# Finding the biaxial strain in the (0001) plane that gives ScGe2SbTe5 (P3m1) a chosen band gap

We want the band gap of ScGe2SbTe5 (P3m1) to come to 0.385 eV, within 0.020 eV, and ask which biaxial strain in the (0001) plane achieves this. The answer comes from GLLB-SC calculations in GPAW. The crystal structures used here had been relaxed beforehand with rev-vdW-DF2. Only the settings -3, -2, -1 and 0 % are open to calculation, and no values in between can be tried.

The search opens with a run at -2 %, which gives 0.620 eV.

We are above the target, and one run cannot show the way. A second run, at 0 %, gives 0.702 eV.

The last step went the wrong way, so we turn to -3 %, on the other side. This gives 0.394 eV.

This is within the tolerance, and the search ends here after three runs.